Crystals of four elements screened for a prescribed density

The aim is to identify which of 11 crystals of four elements has a density of 9.278 g/cm³ within 0.100 g/cm³. Candidates are calculated one after another with PBE+D3(BJ) in GPAW.

Before the search, the mean atomic mass of each candidate is already available, as shown in the following table.

```
candidate     structure  mean atomic mass (u)
TaSnSe2S2          C2/m                    87
Zr2HfVSe8          C2/m                    87
GaIn3Se3S          P3m1                    85
Pt2TeSeS2            Cm                   110
ZnCdC2O6            R-3                    30
TaReW2S8          P-6m2                    83
Al2SiPbO6         P-3m1                    39
Bi2Sb2Te3S3         R3m                   114
Al6Ga2Te3Se5         Pm                    67
Zn3Bi2S2Cl8        C2/m                    64
NbW2MoS8           P3m1                    68
```

In earlier results for crystals of four elements, the density is mostly higher when the mean atomic mass is higher. The selection of candidates is based on this. The first candidate is Al2SiPbO6, for which a density of 5.536 g/cm³ is obtained. This result is below the target, so a crystal with a higher mean atomic mass is taken next: Pt2TeSeS2, whose mean atomic mass is 110 u. It gives 9.336 g/cm³. The search ends here, since this crystal reaches the target of 9.278 g/cm³ within the tolerance after two runs.